**Finding a crystal with the wanted net spin moment per atom among crystals that contain tin**

We search 13 crystals that contain tin for one with a net spin moment per atom of 1.00 μB, within 0.04 μB, and calculate each candidate in turn with PBE+U in VASP 6.6.1. The following table gives the volume per atom of the candidates, taken from earlier calculations.

```
candidate     structure  volume per atom (Å³)
V3SnO4F6          Fm-3m                 10.13
GdIr4Sn12          Im-3                 25.09
Mn3FeSn2O8         C2/m                 12.77
CrTlSnF7           Cmcm                 15.85
Gd6Ga8Rh7Sn8      Fm-3m                 20.03
Li4Co3Sn5O16         Cm                 11.52
Cr2In6SnO8         Immm                 17.54
EuIn2IrSn2         Cmcm                 24.69
CrSnBO5          P3_121                 13.29
ZnNiSn2O6            R3                 11.73
Cs2Mn3SnF12        R-3m                 19.03
EuPt4Sn4       P6_3/mmc                 22.64
EuHgSnSe4          Ama2                 30.45
```

Earlier results for crystals that contain tin show that those with a larger volume per atom mostly have a larger net spin moment per atom. We use this to guide the choice.

The first candidate is Cr2In6SnO8, and its net spin moment per atom comes out as 0.47 μB. Since the value is too low, we try EuIn2IrSn2, which has a larger volume per atom (24.69 Å³). It gives 0.00 μB. The result for EuIn2IrSn2 moves away from the target, against the rule of thumb, so the volume per atom does not decide everything. We need a higher result, so we take EuHgSnSe4, with a larger volume per atom of 30.45 Å³. The calculation gives 1.00 μB. The search therefore ends with this crystal as the one we are looking for.